The question was which of 14 crystals of four elements comes to a bulk modulus of 136.3 GPa, within 10.0 GPa. I calculated the bulk modulus one candidate at a time with MACE-MPA-0 in MACE. For each candidate, the volume per atom is known from earlier calculations. Here they are:

\begin{tabular}{lrr}
\hline
candidate & structure & volume per atom (Å³) \\
\hline
Nb3CrMoN5 & P3m1 & 10.34 \\
MgGa4CdO8 & R3m & 11.32 \\
Sr2HfPbO6 & P4/m & 14.61 \\
TaReTe2S2 & Imm2 & 23.27 \\
LaMgBiSb & P4/nmm & 29.29 \\
MgZn2Cd2O5 & C2/m & 11.51 \\
LiAgBrCl & P4/mmm & 22.20 \\
TaCo3Ir3Mo & Amm2 & 13.52 \\
Zr2HfCN2 & I4/mmm & 12.25 \\
Mn2AlGaPb2 & P4mm & 20.02 \\
Li2BiAsO6 & R3 & 11.43 \\
FeCoNi2B4 & Cm & 7.88 \\
ZrHfTaO6 & P3m1 & 10.89 \\
CuGeAsSe & R3m & 22.43 \\
\hline
\end{tabular}

Among crystals of four elements, a larger volume per atom has mostly gone with a lower bulk modulus in earlier results, which helped decide which candidate to try. I started with FeCoNi2B4, whose bulk modulus came out at 241.1 GPa. That is too high, so next I took a crystal with a larger volume per atom: Sr2HfPbO6, whose volume per atom is 14.61 Å³. It gave 133.1 GPa. That makes this crystal the one being looked for, and the search stops here.